### Finding a suitable substitution energy among point defects in crystals that contain carbon

The question addressed here is which of 12 point defects in crystals that contain carbon reaches a substitution energy of 1.7 eV, allowing a deviation of 0.1 eV. Candidates were calculated singly with PBE in GPAW. The following table lists the distance to the site's neighbours of each candidate, taken from earlier calculations.

| candidate | crystal structure | defect | mean distance to neighbours (Å) |
|---|---|---|---|
| Y2C2IBr | – | Cl-doped, sheet, cell of 24 atoms | 2.830 |
| Zr2BC | R-3m | Ta-doped, cell of 28 atoms | 2.325 |
| Si6GeC | P3m1 | In-doped, cell of 32 atoms | 2.512 |
| HfTa2C3 | P-3m1 | Ti-doped, cell of 24 atoms | 2.255 |
| SiC | zinc blende | Al-doped, cell of 54 atoms | 1.988 |
| Al4C3 | R-3m | Si-doped, cell of 28 atoms | 1.834 |
| ZrTa4C5 | R-3m | Mn-doped, cell of 40 atoms | 2.234 |
| LiBC | P6_3/mmc | Mg-doped, cell of 54 atoms | 2.380 |
| Nb2AlC | P6_3/mmc | Zn-doped, cell of 32 atoms | 2.995 |
| SnC | rock salt | Li-doped, cell of 32 atoms | 2.510 |
| SiSnC2 | R3m | In-doped, cell of 28 atoms | 2.255 |
| SrC2 | I4/mmm | La-doped, cell of 24 atoms | 2.854 |

Earlier results for point defects in crystals that contain carbon show that those with a larger distance to the site's neighbours mostly have a lower substitution energy. This tendency guides the choice of the next candidate.

The value obtained for Si-doped Al4C3, the starting candidate, is 1.9 eV. To lower the result, a candidate with a larger distance to the site's neighbours is needed. Al-doped SiC, at 1.988 Å, gives 1.7 eV. This is the crystal that was looked for, and the search concludes after two runs.